## Search over strain along [100] under uniaxial stress for a specified volume per atom of Nb2AsP (Pc)

For Nb2AsP (Pc), the strain along [100] under uniaxial stress is sought at which the volume per atom equals 16.611 Å³ to within 0.007 Å³. The volume per atom is calculated with r2SCAN using VASP. Only the settings -1.5, -1, -0.5 and 0 % were available for the calculations.

At 0 %, the result was 16.749 Å³.

Given that stretching a crystal usually gives it more volume, a value that is too high indicates on which side the next setting should lie. Accordingly, -0.5 % was chosen and gave 16.703 Å³.

According to a linear estimate based on the last two runs, the target lies at about -1.50 %. The nearest possible setting is -1.5 %, and it gave 16.611 Å³.

The result agrees with the target of 16.611 Å³ within the tolerance, so no further runs are needed. The search took three runs.